**Searching crystals of two elements for a given minimum direct gap**

Problem: find a crystal among 14 crystals of two elements with a minimum direct gap of 2.151 eV, within 0.200 eV. Method: calculate the minimum direct gap with PBEsol+SOC in Elk 10.4.9, candidate by candidate. The geometry of each crystal was taken from a previous relaxation with PBEsol. We already know the mean atomic mass of each candidate. The values are these:

| candidate | structure | mean atomic mass (u) |
|---|---|---|
| CdTe | zinc blende | 120.0 |
| Li2Se | antifluorite | 31.0 |
| Na2Se | antifluorite | 41.7 |
| BeO | zinc blende | 12.5 |
| Ca2Si | antifluorite | 36.1 |
| CdSe | zinc blende | 95.7 |
| K2Se | antifluorite | 52.4 |
| BeTe | zinc blende | 68.3 |
| NaCl | rock salt | 29.2 |
| BAs | zinc blende | 42.9 |
| NaI | rock salt | 74.9 |
| TiC | zinc blende | 29.9 |
| BeS | zinc blende | 20.5 |
| Rb2Se | antifluorite | 83.3 |

Earlier results for crystals of two elements show that those with a higher mean atomic mass mostly have a smaller minimum direct gap. This guides the choice.

Our first choice is BeS, and its minimum direct gap is 5.510 eV. The value exceeds the target, which points to a crystal with a higher mean atomic mass. BeTe has 68.3 u, and its calculation gives 3.283 eV. From a straight line through the two latest results, we expect the target near a mean atomic mass of 92.6 u. The nearest remaining candidate is CdSe, with 95.7 u, which gives 0.355 eV. A straight line through the last two results puts the target at a mean atomic mass of about 78.9 u. Among the remaining candidates, NaI comes nearest, with 74.9 u, and gives 3.265 eV. A linear estimate based on the last two results points to a mean atomic mass of about 82.9 u. We take Rb2Se, whose mean atomic mass of 83.3 u is closest among those left, and get 2.071 eV. This is the crystal we were looking for, so the search ends here.